The Young's modulus of 10 crystals of three elements is calculated one candidate at a time, with MACE-MPA-0 in MACE 0.3.16, until one comes within 10.0 GPa of 280.0 GPa. For each candidate, the mean nearest-neighbour distance has been determined in earlier calculations:

| candidate | mean nearest-neighbour distance (Å) |
|---|---|
| Cs2WCl6 (Fm-3m) | 2.71 |
| Fe5CoTe6 (P-3m1) | 2.59 |
| Y3In2N5 (Immm) | 2.38 |
| Al2CuAg (P3m1) | 2.65 |
| Sc5Ga2N7 (C2/m) | 2.19 |
| Zr3CN2 (C2/m) | 2.30 |
| Li4ZnP2 (R-3m) | 2.42 |
| TaNbC (P-3m1) | 2.20 |
| HfVO4 (P2_1/c) | 1.97 |
| Cd4SeS3 (Pm-3m) | 2.78 |

Earlier results for crystals of three elements show that a larger mean nearest-neighbour distance mostly goes with a lower Young's modulus. This tendency guided the choice of candidates.

Sc5Ga2N7 is calculated first and gives 294.4 GPa. The value exceeds the target. The next candidate therefore has a larger mean nearest-neighbour distance: TaNbC, at 2.20 Å, which gives 277.0 GPa. This crystal is therefore the one sought.